### Tuning the density of ZrMo3Te8 (Pm) through the share of Mo replaced by W

We searched for the share of Mo replaced by W that gave ZrMo3Te8 (Pm) a density of 7.97 g/cm³, within 0.06 g/cm³. The calculations used rVV10 in the unnamed plane-wave code. Runs were possible only at 0, 33.3, 66.7 and 100 %.

A first run at 33.3 % came out at 7.55 g/cm³. This was too low. With one run only, the direction was unknown. A run at 0 % gave 7.11 g/cm³.

A linear estimate put the target at about 65 %. The next run used 66.7 %, the nearest setting. Result: 7.98 g/cm³. This lay within the tolerance of the target, so we stopped.